The search covers 8 crystals of space group R-3m that contain tellurium. Minimum optical phonon frequency is calculated successively with PET-OMat-S+D3(BJ) in UPET until a value within 1 cm⁻¹ of 50 cm⁻¹ is found.

Known values of mean atomic mass for all candidates:

```
candidate,mean atomic mass (u)
Bi2TeS2,122
CsPt2Te3,151
Sb2TeSe2,106
As2Te2S,87
Bi2Te3,160
Sb4Te5Se,120
Sb2Te3,125
As2Te2Se,97
```

Among crystals of space group R-3m that contain tellurium, a higher mean atomic mass has mostly gone with a lower minimum optical phonon frequency in earlier results, and the search uses this. The search starts with As2Te2Se, which gives 53 cm⁻¹. The value is too high. Sb2TeSe2, whose mean atomic mass is higher at 106 u, is calculated next and gives 62 cm⁻¹. For Sb2TeSe2, the deviation from the target increased despite the trend in mean atomic mass. The rule of thumb does not hold in every case. Since the value is above the target, Sb2Te3 is chosen for its higher mean atomic mass (125 u). Result: 50 cm⁻¹. The crystal sought has been found, after three runs.